**Finding the strain along [11-20] under uniaxial stress that gives Mg3Se2S (P3m1) a chosen volume per atom**

The target is a volume per atom of 25.47 Å³ for Mg3Se2S (P3m1), with a tolerance of 0.01 Å³. Runs with PBE in VASP are made at different values of the strain along [11-20] under uniaxial stress until it is met. No settings other than -1.5, -1, -0.5 and 0 % can be run.

Starting at 0 %, the calculation returns 25.56 Å³. Because stretching a crystal usually gives it more volume, the search can respond to a value that is too high in a definite way. It continues with -0.5 %. That run gives 25.52 Å³.

A linear estimate from the last two results points to about -1.13 %. The closest setting that can be used is -1 %. It yields 25.47 Å³. This result is within the tolerance. No further run is needed.